### Tuning the effective hole mass of V2O5 (Pmmn) through the biaxial strain in the (100) plane

We searched for the biaxial strain in the (100) plane that gave V2O5 (Pmmn) an effective hole mass of 3.017 mₑ, within 0.100 mₑ. The calculations used PBE in SIESTA. Runs were possible only at -1.5, 0, +1.5 and +3 %.

The search began at +1.5 %, which gave 4.375 mₑ. This was too high. With one run only, the direction was unknown. A run at 0 % gave 3.344 mₑ. The result improved but did not reach the target. At −1.5 %, further along, we got 2.951 mₑ. The result was close enough to the target of 3.017 mₑ. The search ended after three runs.